One candidate at a time, the onset of strong absorption of 10 crystals of two elements is calculated with HSE06 in VASP 6.6.1 until one lies within 0.10 eV of 4.38 eV. Each candidate's band gap, known from earlier calculations, appears in the following table.

| candidate | band gap (eV) |
|---|---|
| ScN (zinc blende) | 3.6 |
| PbTe (NiAs type) | 0.4 |
| MgSe (rock salt) | 2.7 |
| KO (P4_2/mnm) | 3.2 |
| Ga2S3 (Cc) | 3.0 |
| BeS (P4_2/mnm) | 4.3 |
| CaH2 (fluorite) | 1.1 |
| BP (zinc blende) | 2.0 |
| GaN (zinc blende) | 3.1 |
| BeO (P4_2/mnm) | 9.2 |

For crystals of two elements, earlier results point to a link: a larger band gap usually comes with a higher onset of strong absorption. The search uses this as a guide.

Starting with BeO, the calculation gives 9.86 eV.

Since the result is above the target, the next candidate has a smaller band gap. The choice is Ga2S3 (3.0 eV), which gives 4.40 eV.

This crystal is the one the search was looking for, found after two runs.